## The maximum zone-centre phonon frequency without LO shift of crystals that contain silicon: a screening study

The search covers 10 crystals that contain silicon, with a target maximum zone-centre phonon frequency without LO shift of 518 cm⁻¹ and a tolerance of 20 cm⁻¹. The maximum zone-centre phonon frequency without LO shift of one candidate at a time is calculated with PBEsol in VASP.

Previously calculated values of mean nearest-neighbour distance are as follows.

| candidate | structure | mean nearest-neighbour distance (Å) |
|---|---|---|
| Li2HgSiTe3S | Cm | 2.42 |
| Ru3Si2 | P-3m1 | 2.42 |
| ZrSiS | P4/nmm | 2.59 |
| WMoSi4 | Cmmm | 2.59 |
| CdSiN2 | R-3m | 1.80 |
| HfWSi | Pnma | 2.57 |
| NiRu2Si6 | I4/mmm | 2.38 |
| NbWSi4 | P4/mmm | 2.63 |
| SiS2 | rutile | 2.23 |
| SiGe4SnN8 | R3m | 1.93 |

As a guide, earlier data on crystals that contain silicon show that the maximum zone-centre phonon frequency without LO shift is mostly lower for those whose mean nearest-neighbour distance is larger.

For SiGe4SnN8, the first candidate, the maximum zone-centre phonon frequency without LO shift comes out as 902 cm⁻¹. The result is too high. The next candidate, NiRu2Si6, has a larger mean nearest-neighbour distance (2.38 Å) and gives 387 cm⁻¹. Linear estimation from the last two results places the target near a mean nearest-neighbour distance of 2.27 Å. The closest remaining candidate is SiS2, at 2.23 Å, which gives 520 cm⁻¹. The result agrees with the target of 518 cm⁻¹ within the tolerance. The search ends with this crystal.